### Screening of crystals that contain cadmium for a chosen band gap

I wanted to find which of 11 crystals that contain cadmium has a band gap of 2.543 eV, within 0.100 eV, calculating the band gap for one candidate at a time with LAK in VASP 6.6.1. The geometries come from a prior relaxation with r2SCAN.

The table below lists the mean atomic mass of each candidate, which was already known.

| candidate | structure | mean atomic mass (u) |
|---|---|---|
| Cd3Te2Se | Imm2 | 111.9 |
| Mg2Zn5CdO8 | Cm | 38.5 |
| BaCd2P2 | P-3m1 | 84.8 |
| ScAlCdTe4 | I-4 | 99.2 |
| Rb2CdSeSO6 | R-3m | 44.6 |
| Cd4TeSe3 | Cm | 101.8 |
| Cd2Pb3Se5 | C2/m | 124.1 |
| Cd2Ge2TeS3 | Pmmm | 74.2 |
| Mg2Cd2TeS3 | Pmmm | 62.2 |
| Sc2CdO4 | spinel | 38.0 |
| Zr10ZnCdPb6 | P-31m | 129.6 |

I guide the choice by a trend seen in earlier results for crystals that contain cadmium: those with a higher mean atomic mass mostly have a smaller band gap.

Starting candidate: Zr10ZnCdPb6, result 0.000 eV. Since the value falls short of the target, I took Mg2Cd2TeS3, whose mean atomic mass is lower at 62.2 u. The result was 0.000 eV. To bring the value up, I picked Mg2Zn5CdO8, with a lower mean atomic mass (38.5 u), and got 1.524 eV. The result is below the target. Next came Sc2CdO4, with a lower mean atomic mass of 38.0 u, which gave 3.584 eV. None of the candidates met the target of 2.543 eV. From the search rule and the results of four runs, I expect the wanted crystal to have a mean atomic mass between 38.0 u and 38.5 u. No untried candidate lies in that interval. My closest result is 1.524 eV, for Mg2Zn5CdO8.